## Finding the biaxial strain in its plane at which WTe2 (single layer) reaches a set band gap

This search finds the biaxial strain in its plane that gives WTe2 (single layer) a band gap of 1.00 eV, within 0.02 eV. Each run is a PBEsol calculation in GPAW. No setting other than 0, +1, +2 and +3 % can be run.

A first calculation at 0 % returns 1.23 eV.

An extreme setting was tried first and returned a value above the target. The search continues on the one side left, with +2 %, which gives 1.00 eV.

That result meets the target of 1.00 eV within the tolerance. The search stops after two runs.